A crystal with a set ionisation energy, sought among films with (101) faces

A search is made among 11 films with (101) faces for an ionisation energy of 7.74 eV, within 0.08 eV. One candidate at a time is calculated, with HSE06 in the unnamed plane-wave code.

Earlier calculations give the following values of mean nearest-neighbour distance for the candidates.

| candidate | crystal structure | film | mean nearest-neighbour distance (Å) |
|---|---|---|---|
| LaNbO4(101) | I4_1/a | 9.7 Å | 1.93 |
| Sr3Al2O6(101) | I4/mmm | 3.7 Å | 1.99 |
| ScVO4(101) | I4_1/a | 13.2 Å | 1.77 |
| SrAlGaSe4(101) | P4/nbm | 4.8 Å | 2.49 |
| SrAlGaS4(101) | P4/nbm | 9.2 Å | 2.31 |
| HfO2(101) | P4_2/nmc | 11.7 Å | 2.07 |
| CaWO4(101) | I4_1/a | 14.2 Å | 1.88 |
| BeO(101) | P4_2/mnm | 4.6 Å | 1.51 |
| YVO4(101) | I4_1/a | 4.6 Å | 1.78 |
| HfGeO4(101) | I4_1/a | 13.2 Å | 1.81 |
| TiO2(101) | I4_1/amd | 10.5 Å | 1.85 |

Among films with (101) faces, a larger mean nearest-neighbour distance has mostly gone with a lower ionisation energy in earlier results. The choice is guided by this.

1. The first candidate is TiO2(101), with an ionisation energy of 8.55 eV.
2. To bring the result down, HfO2(101) is calculated next, with a larger mean nearest-neighbour distance of 2.07 Å. It gives 7.74 eV.

The target of 7.74 eV is met by this crystal. The search is complete after two runs.